For Ge3C2 (Cm), the biaxial strain in the (001) plane giving a volume per atom of 14.42 Å³ within 0.02 Å³ is located with PBE calculations in GPAW. Calculations can be carried out only at -0.75, 0, +0.75 and +1.5 %.

A first run is made at 0 %, giving 14.16 Å³. It is known that stretching a crystal usually gives it more volume. With the current value too low, +1.5 % was therefore chosen next, and 14.42 Å³ was obtained. The target of 14.42 Å³ is thus met within the tolerance, and the search is concluded after two runs.